### Screening films with (010) faces by ionisation energy

Task: which of 11 films with (010) faces has an ionisation energy of 7.3 eV, within 0.1 eV? We calculate the ionisation energy with PBEsol in the unnamed code, one candidate at a time. For each candidate, the band gap is known from earlier work. Here are the values.

| candidate | crystal structure | film | band gap (eV) |
|---|---|---|---|
| GeTe2O6(010) | P2_1/c | 6.9 Å | 2.630 |
| Mg2Zn2CdTe5(010) | Imm2 | 4.4 Å | 2.137 |
| Ga3In3Sb2As4(010) | Cm | 12.8 Å | 0.505 |
| LaTaO4(010) | C2/c | 17.1 Å | 3.763 |
| Ge4Sn2Te3Se3(010) | Cm | 6.3 Å | 0.502 |
| ZrO2(010) | Pca2_1 | 5.1 Å | 3.337 |
| ZnCd2Hg2S5(010) | Cm | 8.1 Å | 1.302 |
| RuAs2(010) | Pnnm | 15.4 Å | 0.178 |
| SiGe(010) | C2/c | 11.8 Å, H-capped | 0.865 |
| Si5Ge3C2(010) | Cm | 3.5 Å | 0.590 |
| CsCrCl3(010) | C2/m | 7.1 Å | 0.280 |

We use a trend from earlier results. In films with (010) faces, a larger band gap usually comes with a higher ionisation energy. We start with ZnCd2Hg2S5(010). Its ionisation energy comes out as 5.8 eV. Too low. We move to a larger band gap and choose GeTe2O6(010), whose band gap is 2.630 eV. The result is 6.7 eV. From the last two points, a straight line suggests a band gap near 3.515 eV. We take ZrO2(010), which has 3.337 eV. The result is 7.3 eV. So this crystal is the one we wanted. We stop.